Which strain along [010] under uniaxial stress gives Pt2SiGe (Pmn2_1) a uniaxial stress of -0.772 GPa, within 0.100 GPa? Each run is a PET-OMat-S calculation in UPET 0.3.1. Only the settings -1.5, -0.75, +0.75 and +1.5 % are open for runs.

First run at +0.75 %: 0.508 GPa.

So far the result is too high. Because more stretching needs more tensile stress, the search moves to -0.75 %. The result there is -0.759 GPa.

This meets the target within the tolerance, and no further runs are needed.